Out of 12 crystals of three elements, which one comes to a minimum direct gap of 3.32 eV, within 0.20 eV? We check the candidates one after another with PBE0+D3(BJ) in the unnamed plane-wave code. The atomic positions and cell shapes come from an earlier relaxation with PBE.

The mean atomic mass of every candidate is already known:

| candidate | mean atomic mass (u) |
|---|---|
| MgZn3O4 (P3m1) | 35.6 |
| ZnHgO2 (P3m1) | 74.5 |
| SiGeO4 (P2_1/c) | 27.5 |
| InCuSe2 (I-42d) | 84.1 |
| Al7As6P (R3m) | 47.8 |
| KInSe2 (I-42d) | 78.0 |
| MgZnO2 (Pmn2_1) | 30.4 |
| BaSnO3 (cubic perovskite) | 60.8 |
| Ga3InSb4 (R3m) | 101.4 |
| Cd5SeS4 (R3m) | 76.9 |
| MgZnO2 (R-3m) | 30.4 |
| TaNb2N3 (Cm) | 68.1 |

Past results for crystals of three elements point the way, since a higher mean atomic mass in these crystals has mostly come with a smaller minimum direct gap.

The search begins with ZnHgO2, giving 1.02 eV.

The result is below the target, so we turn to a crystal with a lower mean atomic mass, namely MgZn3O4 (35.6 u), which gives 3.53 eV.

That is too high, so the next pick has a higher mean atomic mass: Al7As6P, at 47.8 u. It gives 3.36 eV.

So this is the crystal we set out to find, and it took three runs to get there.